## A target volume per atom among crystals that contain titanium

Which of 16 crystals that contain titanium has a volume per atom of 14.543 Å³, within 0.300 Å³, is determined by calculating the volume per atom for one candidate at a time with LDA in SIESTA. Each candidate is listed below with its known mean atomic mass.

| candidate | mean atomic mass (u) |
|---|---|
| HfTiCuP3 (Pmm2) | 63.80 |
| ZrTiWC (P-6m2) | 83.74 |
| Ti2SiGeO8 (I-4m2) | 27.04 |
| Ti2SeS3 (Cm) | 45.15 |
| Ti4H5 (P-42m) | 21.83 |
| Ti2Mo2CN (I-4m2) | 52.28 |
| TiZn2 (cubic Laves) | 59.54 |
| ZrTiO4 (Cmmm) | 33.85 |
| Ti2V2CN (I-4m2) | 37.27 |
| TiGe (zinc blende) | 60.25 |
| Hf3Ti3Al2Ni (Amm2) | 87.97 |
| ZrTiO4 (P2_1) | 33.85 |
| PbTiO3 (cubic perovskite) | 60.61 |
| Ti3In (Cu3Au type) | 64.61 |
| TiRh (CsCl type) | 75.39 |
| TiTa2W2C5 (C2/m) | 83.75 |

For crystals that contain titanium, earlier results indicate that the volume per atom is mostly larger where the mean atomic mass is higher. Candidates are chosen accordingly.

1. Calculation of the first candidate, PbTiO3, yields 11.815 Å³.
2. A higher mean atomic mass is sought because the last value is too low. The candidate TiRh (75.39 u) is taken and gives 14.206 Å³.
3. By linear estimate, the target corresponds to a mean atomic mass of about 77.47 u. The next candidate is therefore ZrTiWC, whose mean atomic mass is 83.74 u. It gives 14.268 Å³.

The target of 14.543 Å³ is met, so this is the crystal that was looked for.